Selecting among crystals that contain indium by their density of states near the Fermi level

Among 9 crystals that contain indium, we look for one with a density of states near the Fermi level of 0.615 states/eV per atom, within 0.010 states/eV per atom, calculating the density of states near the Fermi level with AM05 in Quantum ESPRESSO 7.5 for one candidate at a time. The crystal structures had been relaxed with PBE before these calculations.

For guidance we list the known mean atomic mass of each candidate:

| candidate | structure | mean atomic mass (u) |
|---|---|---|
| In3Ni2 | P-3m1 | 92.4 |
| NbInS2O2 | Cmmm | 50.6 |
| In2AsN | P3m1 | 79.6 |
| In2PCl | R-3m | 74.0 |
| In3Sb2P | I4/mmm | 103.2 |
| VInS2O2 | Cmmm | 43.6 |
| InNi3Bi | P-6m2 | 100.0 |
| In5PdSn2 | Pmm2 | 114.7 |
| AlInBi2 | R-3m | 139.9 |

In earlier results for crystals that contain indium, candidates with a higher mean atomic mass mostly also had a higher density of states near the Fermi level, so we let the mean atomic mass steer the search.

We begin with In2PCl, whose density of states near the Fermi level comes out at 0.375 states/eV per atom. The result falls short of the target, which points to a higher mean atomic mass. We therefore take In5PdSn2 (114.7 u) and obtain 0.430 states/eV per atom. This is too low, so we turn to a crystal with a higher mean atomic mass: AlInBi2, whose mean atomic mass is 139.9 u. It gives 0.613 states/eV per atom. That result lies within the tolerance, which makes this crystal the one sought. The search took three runs in total.